Aim of this series: pick out, from 12 mercury-doped crystals, a crystal with a change in volume per atom of 6.767 % within 0.200 %, calculating one candidate at a time with PET-OMat-S+D3(BJ) in UPET.

The distance to the site's neighbours of each candidate was already known from earlier calculations:

| candidate | crystal structure | defect | mean distance to neighbours (Å) |
|---|---|---|---|
| GaIn2AsP2 | Cm | Hg-doped, cell of 36 atoms | 2.564 |
| Zn2Sn2SbAs3 | C2 | Hg-doped, cell of 32 atoms | 2.663 |
| AlGaIn2SbAs3 | Pm | Hg-doped, cell of 32 atoms | 2.659 |
| ZnCdTe2 | P-4m2 | Hg-doped, cell of 32 atoms | 2.818 |
| Al3GaO6 | R3 | Hg-doped, cell of 40 atoms | 2.318 |
| AlBP2 | R3m | Hg-doped, cell of 28 atoms | 2.514 |
| GaInSeS | P-6m2 | Hg-doped, cell of 32 atoms | 2.692 |
| RbAu | CsCl type | Hg-doped, cell of 32 atoms | 3.663 |
| SrLaAlO4 | I4mm | Hg-doped, cell of 35 atoms | 2.232 |
| Ga3InAs4 | Amm2 | Hg-doped, cell of 32 atoms | 2.585 |
| AlCuO2 | P6_3/mmc | Hg-doped, cell of 32 atoms | 2.191 |
| Al2SeS | P-6m2 | Hg-doped, cell of 32 atoms | 2.605 |

Among mercury-doped crystals, a larger distance to the site's neighbours had mostly gone with a smaller change in volume per atom in earlier results. The search was steered by this.

First candidate: Hg-doped GaInSeS. Its change in volume per atom came out as -0.531 %. Below target, so the search went to Hg-doped AlCuO2, whose distance to the site's neighbours of 2.191 Å is smaller. Result: 6.726 %. That matched the target of 6.767 % within the tolerance, and the search among crystals stopped here.